This search covers 11 crystals of space group Pmm2. It seeks a mean nearest-neighbour distance of 2.5610 Å (tolerance 0.0200 Å) and calculates it with PW91 in GPAW 26.7.0 for one candidate at a time.

The table gives the known mean atomic mass for every candidate.

```
candidate   mean atomic mass (u)
Ni2SiGe                       55
BaPbAsI                      137
AlGaSbAs                      73
AlGa3P4                       45
GaIn3AsP3                     73
TaNbGe2                      105
CdHgTeSe                     130
ZrTaGe2                      104
GaInAsP                       73
TiTa2NbSi8                    61
Al2AsP                        40
```

Earlier results for crystals of space group Pmm2 show that those with a higher mean atomic mass mostly have a larger mean nearest-neighbour distance. This guides the choice here. TiTa2NbSi8 is run first and yields 2.5284 Å. That is too low, so a crystal with a higher mean atomic mass is next: AlGaSbAs, at 73 u. It gives 2.5561 Å. With this result the search is complete: this crystal meets 2.5610 Å.